This search asks which of 10 crystals of space group P6/mmm has a density of 3.016 g/cm³ to within 0.300 g/cm³. Candidates are calculated one by one with PBE, using VASP.

The known mean atomic mass of each candidate is given in the following table.

| candidate | mean atomic mass (u) |
|---|---|
| NaAl2 | 25.7 |
| Sm2RhB2 | 85.0 |
| BeBi2 | 142.3 |
| Si3Cl2 | 31.0 |
| Na2Ta | 75.6 |
| CrB3S2 | 24.8 |
| HfPt2 | 189.6 |
| Sr2HfF3 | 68.5 |
| NaF2 | 20.3 |
| RbRe2 | 152.6 |

For crystals of space group P6/mmm, earlier results suggest that the mean atomic mass and the density tend to rise together. That helps in choosing which candidate to try.

For Na2Ta, the first candidate, the density is 5.746 g/cm³. This is too high, so we go to a crystal with a lower mean atomic mass: Si3Cl2, whose mean atomic mass is 31.0 u. It gives 1.772 g/cm³. That falls short. A crystal with a higher mean atomic mass is next, namely Sr2HfF3 at 68.5 u, giving 5.312 g/cm³. We did not find the crystal we were looking for. The results and the guiding rule narrow the mean atomic mass down to the range from 31.0 u to 68.5 u, yet no untried candidate on our list sits inside it. Of everything computed, Si3Cl2's value of 1.772 g/cm³ came closest.